12 crystals that contain oxygen are candidates. Target band gap: 4.529 eV, within 0.200 eV. Each is calculated in turn with AM05 in SIESTA.

Earlier calculations give the formation energy of each candidate:

\begin{tabular}{lrr}
\hline
candidate & structure & formation energy (eV/atom) \\
\hline
Zr2SiGeO8 & I-4 & -2.8314 \\
Ba2NiMoO6 & Fm-3m & -2.2956 \\
SnSiO4 & C222\_1 & -2.0529 \\
La5AlO9 & P3m1 & -3.1869 \\
Y3ScO6 & R3 & -3.5883 \\
La2O3 & R-3c & -3.3865 \\
CuAuO2 & R-3m & 0.0588 \\
NaLiBi2O6 & R32 & -1.0224 \\
TaVO5 & P2/m & -2.5162 \\
SiGePb2O8 & Pm & -1.2676 \\
Nb2O5 & C2/m & -2.6782 \\
ScTiBi2O6 & Amm2 & -2.2135 \\
\hline
\end{tabular}

For crystals that contain oxygen, earlier results link a higher formation energy mostly to a smaller band gap, which guides the next choice.

1. The first candidate, La2O3, gives 3.823 eV.
2. The result is too low, so Y3ScO6 follows, its formation energy lower at −3.5883 eV/atom. Result 4.608 eV.

This crystal lies within tolerance of the target, and the search is complete.